This problem asks for the biaxial strain in the (010) plane that brings the density of Sr2Si (Pnma) to 3.392 g/cm³, within 0.006 g/cm³. Each run is a PBE calculation in GPAW. Only the settings -1.5, -0.75, 0, +0.75 and +1.5 % are available for the runs.

The search begins at 0 %, where the result is 3.356 g/cm³. It is known that stretching a crystal usually lowers its density. As the value so far is too low, the next setting lies on the side this indicates, and the run at -1.5 % gives 3.421 g/cm³. A straight line through the last two runs reaches the target at about -0.83 %. The nearest available setting is -0.75 %, which gives 3.388 g/cm³. This is within the tolerance, and the search ends here.